Among 15 crystals that contain magnesium, we look for a Young's modulus of 32.8 GPa, within 4.0 GPa, and run CHGNet 0.3.0 in the chgnet package on one candidate at a time. From earlier calculations, the volume per atom of each candidate is known:

<table>
<tr><th>candidate</th><th>structure</th><th>volume per atom (Å³)</th></tr>
<tr><td>MgCuO2</td><td>P3m1</td><td>11.87</td></tr>
<tr><td>Mg3Cd</td><td>Cu3Au type</td><td>22.04</td></tr>
<tr><td>LuMg</td><td>CsCl type</td><td>25.97</td></tr>
<tr><td>MgCoO2</td><td>P3m1</td><td>12.26</td></tr>
<tr><td>MgCdCo4O6</td><td>P3m1</td><td>12.99</td></tr>
<tr><td>MgCdO2</td><td>P4/mmm</td><td>11.99</td></tr>
<tr><td>MgZnCd2O4</td><td>R3m</td><td>14.68</td></tr>
<tr><td>MgS</td><td>wurtzite</td><td>23.14</td></tr>
<tr><td>Mg2Cd3Te5</td><td>I-4m2</td><td>35.47</td></tr>
<tr><td>TmMg3</td><td>Cu3Au type</td><td>24.85</td></tr>
<tr><td>MgTi2NiO6</td><td>R3</td><td>10.44</td></tr>
<tr><td>MgCdW2O8</td><td>P2</td><td>12.42</td></tr>
<tr><td>MgCd3O4</td><td>Pm-3m</td><td>12.87</td></tr>
<tr><td>Mg2NbO3</td><td>P-3m1</td><td>10.15</td></tr>
<tr><td>MgCd2CoO4</td><td>R3m</td><td>14.54</td></tr>
</table>

The choice follows a trend in earlier results for crystals that contain magnesium: a larger volume per atom usually comes with a lower Young's modulus.

We begin with Mg2NbO3, which gives 108.9 GPa. Since the value lies above the target, we choose a larger volume per atom and calculate MgS (23.14 Å³), which gives 37.3 GPa. A linear estimate from the last two results suggests a volume per atom of about 23.96 Å³. Among those left, TmMg3 is nearest, at 24.85 Å³. Its result is 33.4 GPa. The search therefore ends with this crystal after three runs.